**Searching among crystals of space group P3m1 for a chosen minimum direct gap**

We now ask which of 13 crystals of space group P3m1 has a minimum direct gap of 1.0 eV, within 0.1 eV. The minimum direct gap is calculated with PBEsol0 in PySCF, one candidate at a time. The crystal structures were not relaxed with the same method. That step had already been done with PBE+D3(BJ). We already know the mean atomic mass of each crystal, and the table gives these values.

```
candidate  mean atomic mass (u)
Zn2NCl                     45.1
In4TeSeS2                  91.2
TiAsCl                     52.7
SnSeS                      76.6
Al4Se3S                    47.1
W2SeS3                     90.5
Cd2AsBr                    94.9
SiSeS                      46.4
HfSnSe2S2                  86.5
Cd2AsI                    106.7
In4Se3S                    91.0
Cd2AsCl                    83.8
Ga4Se3S                    68.5
```

In earlier results for crystals of space group P3m1, crystals whose mean atomic mass is higher mostly have a minimum direct gap that is smaller. This gives us a reasonable order in which to try the candidates.

For Cd2AsBr, the first crystal we calculate, the minimum direct gap is 0.7 eV. Since the value is too low, the next candidate should have a lower mean atomic mass. We take HfSnSe2S2, with 86.5 u, which gives 2.8 eV. From a linear estimate based on the last two runs, the target should lie at a mean atomic mass near 93.7 u. The closest candidate left is In4TeSeS2, with 91.2 u. Its result is 1.1 eV. This crystal is the one we were looking for, so the search ends here.